We seek, among 12 crystals of two elements, a crystal whose shear modulus is 83.30 GPa, to within 5.00 GPa. Candidates are calculated one after another with WC in SIESTA. The following table gives the volume per atom of the candidates. The values come from earlier calculations.

| candidate | volume per atom (Å³) |
|---|---|
| CdTe (zinc blende) | 34.403 |
| SiC (wurtzite) | 10.492 |
| NaH (rock salt) | 13.920 |
| PdPt3 (Cu3Au type) | 14.944 |
| Si3Ge (P-4m2) | 21.036 |
| CoCu (R-3m) | 10.955 |
| MgPd (P4/mmm) | 15.690 |
| Li2Ag (P6/mmm) | 15.668 |
| WMo (CsCl type) | 15.654 |
| GeO2 (P3_121) | 13.324 |
| CaTl (CsCl type) | 28.415 |
| SiGe3 (P-4m2) | 22.571 |

Among crystals of two elements, a larger volume per atom has in earlier results mostly gone together with a lower shear modulus. The search draws on this tendency. A first calculation for SiC gives a shear modulus of 186.85 GPa. The next candidate, SiGe3, has a larger volume per atom of 22.571 Å³, since the last result was too high. It gives 49.35 GPa. Through the two latest results we draw a straight line, which meets the target near a volume per atom of 19.589 Å³. We take Si3Ge, with 21.036 Å³, and obtain 57.72 GPa. The straight line through the previous two results points to a volume per atom of about 16.345 Å³. The nearest candidate left is MgPd, whose volume per atom is 15.690 Å³. The result is 36.23 GPa. The result for MgPd moved away from the target, against the rule of thumb. The volume per atom is evidently not all that counts. The search continues. Since the value is too low, the next candidate should have a smaller volume per atom. For CoCu (10.955 Å³), the result is 81.93 GPa. The target is reached with CoCu, which gives 81.93 GPa.